Finding the biaxial strain in the (001) plane that gives PtGe (Pnma) a chosen volume per atom

At what biaxial strain in the (001) plane does the volume per atom of PtGe (Pnma) reach 16.41 Å³, to within 0.02 Å³? We answer this with calculations using PBEsol in GPAW 26.7.0. Only the settings -0.8, 0, +0.8 and +1.6 % are open to calculation, and no values in between can be tried.

The search opens with a run at -0.8 %, which gives 16.06 Å³. So far the value is too low. Physics gives a clear hint here: stretching a crystal usually gives it more volume. Following that hint, we move to 0 % and obtain 16.17 Å³. A straight line through the last two runs reaches the target at about +1.75 %. The nearest setting available is +1.6 %, which gives 16.40 Å³. The search is finished, since this value is close enough to 16.41 Å³. It took three runs.